**The pressure that brings LaScO3 (P3m1) to the wanted mean nearest-neighbour distance**

At what pressure does LaScO3 (P3m1) reach a mean nearest-neighbour distance of 2.1456 Å, to within 0.0020 Å? I run PBEsol calculations in Quantum ESPRESSO to answer that. I can run the calculations at 0, 3, 6 and 12 GPa and at no other settings.

I start at 0 GPa and get 2.1772 Å. The value so far is too high. Since pressure usually brings the atoms closer together, I move to 6 GPa, which gives 2.1616 Å. Going by a straight line through the last two points, the target lies at about 12.2 GPa. So I take 12 GPa, the nearest setting, which gives 2.1465 Å. This lies within the tolerance, so I stop the search.